Calculations with PBEsol in CP2K 2026.2 were made, one candidate at a time, to find which of 12 bismuth-doped crystals had a change in volume per atom of 0.70 % within 0.10 %.

The candidates, with their distance to the site's neighbours from earlier calculations, were as follows.

| candidate | crystal structure | defect | mean distance to neighbours (Å) |
|---|---|---|---|
| Si2Ge3Sn | P3m1 | Bi-doped, cell of 24 atoms | 2.73 |
| Pd3Sn | Cu3Au type | Bi-doped, cell of 32 atoms | 2.88 |
| VAg3Te4 | P-43m | Bi-doped, cell of 32 atoms | 2.78 |
| Sn3PbTe4 | Cmmm | Bi-doped, cell of 32 atoms | 3.18 |
| TiTeO | P3m1 | Bi-doped, cell of 27 atoms | 2.59 |
| Cu2HgSnSe4 | I-42m | Bi-doped, cell of 40 atoms | 2.81 |
| KSnAs | P6_3mc | Bi-doped, cell of 24 atoms | 2.83 |
| Cd2SnO4 | Imma | Bi-doped, cell of 28 atoms | 2.30 |
| As3P | R-3m | Bi-doped, cell of 32 atoms | 2.78 |
| Cd4Te3Se | P-43m | Bi-doped, cell of 32 atoms | 2.85 |
| GeSn2Te2Se | P3m1 | Bi-doped, cell of 24 atoms | 2.94 |
| Ge2TeS | Pm | Bi-doped, −1% biaxial strain in the (001) plane, cell of 32 atoms | 2.93 |

For bismuth-doped crystals, a larger distance to the site's neighbours had mostly gone with a smaller change in volume per atom in earlier results, and this was used to decide which candidate to try.

1. The first candidate was Bi-doped Si2Ge3Sn, with a change in volume per atom of 3.35 %.
2. Too high, so the search moved to a larger distance to the site's neighbours, choosing Bi-doped Sn3PbTe4 at 3.18 Å. It gave 0.41 %.
3. Since the value fell short of the target, Bi-doped GeSn2Te2Se, with its smaller distance to the site's neighbours of 2.94 Å, was taken next, giving 0.35 %.
4. With Bi-doped GeSn2Te2Se, the result moved away from the target despite its distance to the site's neighbours. The rule of thumb did not hold here, and the search went on. Since the value fell short of the target, Bi-doped Pd3Sn, with its smaller distance to the site's neighbours of 2.88 Å, was taken next, giving 0.72 %.

Its result matched 0.70 % within the tolerance, which made it the crystal looked for.